The aim was to find the share of Li replaced by K at which the volume per atom of LiBr (rock salt) reached 29.57 Å³, within 0.80 Å³. Calculations with r2SCAN in VASP were used to answer this. Runs were possible only at the following settings: 0, 25, 50, 75 and 100 %.

Starting at 75 %, the calculated value was 33.17 Å³. The value was above the target. Since one run gave no direction, a second run followed at 50 %, giving 29.93 Å³. This met the tolerance, and no further runs were needed. In total, two runs were made.